# Lattice parameter a of TiTaNbN3 (P3m1) as a function of pressure

This entry determines the pressure at which TiTaNbN3 (P3m1) attains a lattice parameter a of 3.0374 Å, within a tolerance of 0.0020 Å. The calculations use PET-OMat-S and were run in UPET. Calculations can be performed only at the following settings: 0, 3, 6 and 9 GPa.

A first calculation at 9 GPa yields 3.0275 Å. At this stage the result is too low. It is known that pressure usually shortens the lattice parameters, and the search therefore moves to 3 GPa, where the value is 3.0494 Å.

According to a straight line through the last two points, the target lies at about 6.3 GPa. Of the available settings, 6 GPa is nearest. It yields 3.0380 Å. The result is thus close enough to the target, and the search is complete after three runs.